## Determination of the biaxial strain in the (001) plane at which Zr2HfGeO8 (I-4) attains a specified minimum direct gap

For Zr2HfGeO8 (I-4), the biaxial strain in the (001) plane is to be found at which the minimum direct gap equals 4.193 eV within 0.010 eV. Runs are made with PBEsol in Quantum ESPRESSO. Calculations are available only at the settings -1, -0.5, 0, +0.5 and +1 %.

The search is begun at 0 %, where 4.321 eV is found. This is too high. Since one run does not show which direction to take, a second run is made at -1 %, giving 4.436 eV. The last two runs, joined by a straight line, put the target at roughly +1.11 %. The run is made at +1 %, the nearest available setting, and gives 4.197 eV. The result agrees with the target, 4.193 eV, to within the tolerance. The search is therefore stopped.